## Target density within crystals that contain palladium

Target: a density of 7.06 g/cm³ within 0.30 g/cm³, among 11 crystals that contain palladium. Each candidate is calculated in turn with PBE in CP2K. The candidates with their known mean atomic mass:

| candidate | mean atomic mass (u) |
|---|---|
| NiPd2RuGe4 (Pm) | 83 |
| PdPtSiGe (P2_1/m) | 101 |
| NaAgPdH4 (I-4m2) | 34 |
| AuPd (P4/mmm) | 152 |
| PdRu3Si3Ge (Pm) | 71 |
| ScFePd (Imma) | 69 |
| YInPdO4 (I4mm) | 53 |
| PdPt3 (Cu3Au type) | 173 |
| Ag2PdSn (Pm) | 110 |
| Ni3PdSiGe3 (Pm) | 66 |
| TiAgPdSi (F-43m) | 73 |

The search is guided by earlier results for crystals that contain palladium: where the mean atomic mass is higher, the density is mostly higher as well. Candidate 1 is NiPd2RuGe4, with a density of 8.78 g/cm³. The result is too high, which points to a lower mean atomic mass. The next candidate is therefore Ni3PdSiGe3, with a mean atomic mass of 66 u, and it gives 7.67 g/cm³. By a straight line through the last two results, the target lies near a mean atomic mass of 57 u. YInPdO4, at 53 u, comes nearest and gives 6.84 g/cm³. The search ends with YInPdO4 at 6.84 g/cm³, meeting 7.06 g/cm³ after three runs.